### Finding a crystal with a given ionisation energy among films that contain tin

Among 8 films that contain tin, we looked for an ionisation energy of 8.0 eV, within 0.1 eV. The ionisation energy was computed with PBEsol in Quantum ESPRESSO for one candidate at a time.

The candidates and their mean nearest-neighbour distance, taken from earlier calculations, are given below.

| candidate | crystal structure | film | mean nearest-neighbour distance (Å) |
|---|---|---|---|
| SnPb4TeSe4(11-20) | R3m | 6.5 Å | 2.77 |
| GeSnO4(100) | P-42_1m | 9.2 Å | 1.90 |
| MgSnO3(11-20) | R-3 | 10.6 Å | 2.02 |
| CsRbSnF6(11-20) | P3m1 | 12.4 Å | 2.18 |
| CdSnO3(001) | C2/m | 7.0 Å | 2.05 |
| Sn2TeS(010) | Cm | 6.4 Å | 2.68 |
| ZnSnP2(110) | I-42d | 6.0 Å | 2.38 |
| ZnSn2O3(100) | C2/m | 4.4 Å | 2.01 |

We guided the choice by a trend seen in earlier results for films that contain tin. Those with a larger mean nearest-neighbour distance mostly show a lower ionisation energy. The first candidate is MgSnO3(11-20). Its ionisation energy is 6.8 eV. The value is too low. The next candidate, GeSnO4(100), has a smaller mean nearest-neighbour distance of 1.90 Å and gives 8.0 eV. It is therefore the crystal we were looking for. The search took two runs.